The target is a band gap of 0.315 eV for Ga3In4As6P (R3m), with a tolerance of 0.005 eV. We vary the strain along [0001] under uniaxial stress and compute each setting with r2SCAN in VASP. Runs are possible only at -1.5, -1, -0.5 and 0 %, and the search therefore stays within this set.

We start at -1 % and obtain 0.285 eV. Too low. A single run gives no direction, so we add a run at 0 %, which yields 0.221 eV. A straight line through the two latest runs points to about -1.47 %. The closest available setting, -1.5 %, returns 0.316 eV. This lies within the tolerance, and the search ends after three runs.